At which pressure does the shear modulus of BAs (zinc blende) reach 130 GPa, within 1 GPa? This section answers the question with PBEsol calculations in Quantum ESPRESSO. Calculations are available only at 0, 2.5, 5 and 10 GPa.

At 10 GPa, the starting point, the value is 141 GPa. A value that is too high at the extreme setting of the range leaves only one direction open. The search continued with 2.5 GPa and obtained 132 GPa. A straight line through the last two runs reaches the target at about 0.8 GPa. The nearest available setting is 0 GPa, which gives 129 GPa. This result, 129 GPa at 0 GPa, meets the target of 130 GPa, so the search ends after three runs.